Of 9 crystals of four elements, we looked for one with a minimum direct gap of 0.33 eV to within 0.07 eV, calculating the minimum direct gap with r2SCAN+rVV10 in the unnamed code for one candidate at a time.

From earlier calculations, the candidates had the following values of volume per atom:

| candidate | volume per atom (Å³) |
|---|---|
| Ba2TiPbO6 (Amm2) | 14.40 |
| Ga2GeSb2Se7 (P3m1) | 23.97 |
| Ba3HfTi2O9 (P4mm) | 13.27 |
| GeBiSb3Se7 (P3m1) | 26.64 |
| MgZn2Ge3O6 (P3m1) | 14.66 |
| ZnIn2SnO6 (R3) | 11.94 |
| ZrHf2Se5S (P3m1) | 24.86 |
| ScTaPb2O6 (Amm2) | 13.63 |
| TaAlPb2O6 (Amm2) | 12.13 |

Earlier results for crystals of four elements showed that those with a larger volume per atom mostly had a smaller minimum direct gap, and this guided the choice.

1. First, ZrHf2Se5S was calculated and gave 1.40 eV.
2. The value exceeded the target, so we moved to a larger volume per atom and took GeBiSb3Se7 (26.64 Å³), which gave 0.32 eV.

It met the target of 0.33 eV, so no further crystals were examined.